At which pressure does the mean nearest-neighbour distance of HfTa3C4 (Pm-3m) come to 2.246 Å? We accept results within 0.001 Å. The calculations use PBE in VASP 6.6.1. The runs are limited to 0, 2.5, 5 and 7.5 GPa.

The first result, at 0 GPa, is 2.257 Å. The value so far is too high. We know that pressure usually brings the atoms closer together. So the next run used 5 GPa. It gave 2.245 Å. This result is within the tolerance. The search took two runs in total.